The task is to find, among 15 crystals of two elements, one with a minimum direct gap of 3.035 eV within 0.100 eV. Candidates are calculated one after another using PBE in PySCF. Structural relaxation was done beforehand, with r2SCAN. Each candidate is listed below together with its mean atomic mass, which is known in advance.

| candidate | mean atomic mass (u) |
|---|---|
| BaO2 (I4/mmm) | 56.4 |
| HgTe (P3_221) | 164.1 |
| IrSb3 (Im-3) | 139.4 |
| Li2Se (antifluorite) | 31.0 |
| SnS2 (Fd-3m) | 60.9 |
| Li3As (P6_3/mmc) | 23.9 |
| GaP (wurtzite) | 50.3 |
| SiGe3 (P6_3mc) | 61.5 |
| SiGe (Pmm2) | 50.4 |
| Li3P (P6_3/mmc) | 12.9 |
| SiO2 (P6_422) | 20.0 |
| SiGe2 (Pm) | 57.8 |
| Si3Ge5 (Pm) | 55.9 |
| SiSn (wurtzite) | 73.4 |
| Li2Te (antifluorite) | 47.2 |

Previous work on crystals of two elements shows that a higher mean atomic mass mostly comes with a smaller minimum direct gap, which gives us a sensible order in which to try the candidates.

The first candidate is BaO2, whose minimum direct gap comes out at 2.160 eV. Since the value is too low, we try Li2Se, whose mean atomic mass is lower at 31.0 u. The result is 3.444 eV. A straight line through the last two results puts the target at a mean atomic mass of about 39.1 u. Of the remaining candidates, Li2Te comes nearest (47.2 u), and it gives 3.067 eV. This is the crystal we were looking for, so the search stops here.